At which pressure does CaSnO3 (R-3) have a mean nearest-neighbour distance of 2.092 Å, within 0.002 Å? The calculations below, done with PET-MAD-S 1.6 in UPET 0.3.1, answer this. Runs are possible only at 0, 3, 6, 9 and 12 GPa.

The first run, at 0 GPa, gives 2.105 Å.

The value so far is too high. Since pressure usually brings the atoms closer together, the next run was 3 GPa, which gave 2.092 Å. That is within the tolerance of the target, so the search ends here.